## Searching crystals that contain scandium for a chosen maximum zone-centre phonon frequency without LO shift

The question is which of 11 crystals that contain scandium has a maximum zone-centre phonon frequency without LO shift of 405 cm⁻¹, within 20 cm⁻¹. We calculate the maximum zone-centre phonon frequency without LO shift with PET-OMat-S in UPET 0.3.1, one candidate at a time.

We can start from what earlier calculations tell us, namely the volume per atom of each candidate:

| candidate | structure | volume per atom (Å³) |
|---|---|---|
| Sc3Ta3Cd2 | P-4m2 | 20.2 |
| Sc4InN5 | I4/mmm | 11.8 |
| YSc2InN4 | Cmmm | 12.7 |
| Ba2ScAsC | P-6m2 | 30.4 |
| ScZn3C2 | P6/mmm | 12.5 |
| La2ScInO6 | P4/mmm | 14.0 |
| Sc2GeTe2Se2 | Imm2 | 26.8 |
| LiScTe2 | R-3m | 26.2 |
| RbMg4ScAs4 | P2/m | 24.3 |
| ScInN2 | Pmmn | 12.3 |
| ScGa3C3 | P-6m2 | 14.3 |

Among crystals that contain scandium, a larger volume per atom has mostly gone with a lower maximum zone-centre phonon frequency without LO shift in earlier results, so we can use the volume per atom as a guide.

First we calculate Sc3Ta3Cd2. The result is 220 cm⁻¹.

We're under the target, so the next candidate should have a smaller volume per atom. YSc2InN4 has 12.7 Å³, and it comes out at 599 cm⁻¹.

If we draw a straight line through the last two points, the target sits at a volume per atom near 16.5 Å³. The closest remaining candidate is ScGa3C3, at 14.3 Å³, which gives 594 cm⁻¹.

We've now done three runs, and it's worth stepping back. The pattern in the results, together with the search rule, points to a volume per atom between 14.3 Å³ and 20.2 Å³. When we check the candidates we haven't run yet, none of them has a value there. So we stop here without a match, and the closest result remains 220 cm⁻¹ for Sc3Ta3Cd2.